At which pressure does the lattice parameter a of LaB6 (Pm-3m) come to 4.1373 Å, within 0.0030 Å? Calculations with MACE-MPA-0 in MACE are used to answer this. The available settings are limited to 0, 2, 4, 6 and 8 GPa.

At 4 GPa, the first calculation gives 4.1489 Å. The last result is too high. Given that pressure usually shortens the lattice parameters, the search moves to 8 GPa. This setting yields 4.1230 Å.

The linear estimate from the last two runs is about 5.8 GPa. The closest setting that can be run is 6 GPa, and it gives 4.1358 Å. This run is within the tolerance. No further settings are tried.